Tuning the density of Ga2InP3 (Imm2) through the biaxial strain in the (001) plane

The aim of this part of the work was to locate the biaxial strain in the (001) plane for which the density of Ga2InP3 (Imm2) equals 4.38 g/cm³ within a tolerance of 0.01 g/cm³. The calculations were carried out with PBEsol in CP2K. Since runs are possible only at -2, -1, 0, +1 and +2 %, the answer is restricted to these values.

We began at −1 %, where the calculation yields 4.42 g/cm³.
It is known that stretching a crystal usually lowers its density. As the current result was too high, this pointed to 0 % as the next setting, and the run there gave 4.38 g/cm³.
This value lies within the tolerance, so the search was complete after two runs.